We look for the thickness of a film with (111) faces that gives CdF2 (fluorite) an electron affinity of 5.24 eV, within 0.01 eV. Each run is an rVV10 calculation in VASP. The crystal structures were relaxed beforehand with another method, r2SCAN. You can run the calculation at 6.2, 9.3, 12.5 and 15.6 Å, but at no other setting.

First we calculate at 12.5 Å. This gives 5.38 eV. Too high. With only one run, the direction is unknown. So we try 15.6 Å next and get 5.41 eV. We went the wrong way. A run on the other side, at 9.3 Å, gives 5.33 eV. The result moved toward the target but did not reach it. So we go on to 6.2 Å and get 5.24 eV. We are close enough to 5.24 eV now, so we stop. In total we made four runs.